Searching among point defects in crystals that contain lead for a prescribed change in volume per atom

Which of 13 point defects in crystals that contain lead has a change in volume per atom of -1.207 %, within 0.200 %, is examined here with PBE+D3(BJ) in VASP 6.6.1, the change in volume per atom being calculated for one candidate at a time.

The distance to the site's neighbours of each candidate, known from earlier calculations, is listed in the following table.

```
candidate	crystal structure	defect	mean distance to neighbours (Å)
Sn3PbO4	P4mm	16.7% Ga	2.14
ZnPb3O4	P4mm	16.7% In	2.22
TiPb2S6	P-3m1	Ga-doped, cell of 36 atoms	2.49
GePb2C	P-4m2	25% P	2.70
ZnPbSeS	P3m1	In-doped, cell of 32 atoms	2.65
SnPb2I6	P3m1	Bi-doped, cell of 36 atoms	3.19
SiPbAs2	R3m	In-doped, −1.5% biaxial strain in the (0001) plane, cell of 28 atoms	2.69
CdPbTe2	R3m	Au-doped, cell of 28 atoms	2.71
Ge2SnPb	P-4m2	25% P	2.68
CdPbI4	P3m1	Au-doped, cell of 24 atoms	3.01
SnPb2I4Br2	P3m1	S-doped, cell of 36 atoms	2.78
Pb2Se2C	I-4m2	As-doped, cell of 25 atoms	2.80
SnPbI4	R-3m	Bi-doped, cell of 24 atoms	3.19
```

For point defects in crystals that contain lead, it is known from earlier results that the change in volume per atom is mostly larger where the distance to the site's neighbours is larger. This relation served as a guide in the search.

Calculation of GePb2C with 25% P as the first candidate yields -0.982 %. To lower the result, a crystal with a smaller distance to the site's neighbours is selected: Ge2SnPb with 25% P (2.68 Å). Its calculation yields 0.268 %. For Ge2SnPb with 25% P, the result departs from the target rather than approaching it, which shows that the distance to the site's neighbours does not fully determine the outcome. The search proceeds. To lower the result, a crystal with a smaller distance to the site's neighbours is selected: Ga-doped TiPb2S6 (2.49 Å). Its calculation yields -3.554 %. A linear estimate from the two most recent results suggests a distance to the site's neighbours of roughly 2.61 Å. The closest candidate left is In-doped ZnPbSeS, at 2.65 Å, which yields -1.089 %. This crystal is therefore the one that was sought, and the search was concluded after four runs.